This section asks one question. What biaxial strain in the (001) plane gives ZnBe3O4 (I-42m) a volume per atom of 7.990 Å³, within 0.005 Å³? Runs with PBEsol in VASP settle it. Only the settings 0, +0.5, +1 and +1.5 % are available for runs.

A first run at +1 % gives 8.022 Å³.

The value so far is too high. It is known that stretching a crystal usually gives it more volume. The next run therefore used +0.5 % and gave 7.990 Å³. This is within the tolerance, and the search ends.